Finding the biaxial strain in the (001) plane at which MnFeNi9Pt (P4mm) reaches a target volume per atom

For MnFeNi9Pt (P4mm), the biaxial strain in the (001) plane is varied until the volume per atom comes to 10.92 Å³, within 0.02 Å³. The calculations use PBEsol in VASP. The choice of setting is restricted to -3.6, -2.4, -1.2 and 0 %.

At 0 %, the result is 11.04 Å³.
The search moves to -2.4 %, because the value is too high and stretching a crystal usually gives it more volume. At -2.4 % the result is 10.81 Å³.
The last two results, joined by a straight line, reach the target at about -1.3 %. At -1.2 %, the nearest available setting, the result is 10.93 Å³.
This is within the tolerance, and the search ends after three runs.

The table lists every run above in the order of execution.

```
strain (%),volume per atom (Å³)
0,11.04
-2.4,10.81
-1.2,10.93
```